The biaxial strain in the (001) plane at which the strain normal to the plane of NaF (rock salt) reaches -0.523 % within 0.050 % is sought. It is determined by PBEsol+D3(BJ) calculations with GPAW. Results can be obtained at -1.6, -0.8, +0.8 and +1.6 % and at no intermediate or additional settings.

The first run, at -0.8 %, gives 0.265 %. It is known that a crystal that is stretched in a plane usually gets thinner across it. With the current value too high, +0.8 % was therefore chosen next, and -0.263 % was obtained. A straight line through the last two runs reaches the target at about +1.59 %. The nearest available setting is +1.6 %, which gives -0.520 %. This result lies within the tolerance of the target value, so no further runs were made.